The aim is to find the pressure at which BaO (rock salt) has a mean nearest-neighbour distance of 2.71 Å, to within 0.01 Å. The runs use r2SCAN in VASP. Only the settings 0, 1.5, 3 and 6 GPa are available, so the search is limited to these values.

First setting: 1.5 GPa. Result: 2.75 Å. Our value is too high, and pressure usually brings the atoms closer together. The search therefore moves to 6 GPa, where we get 2.71 Å. The result matches the target within the tolerance, so we stop here.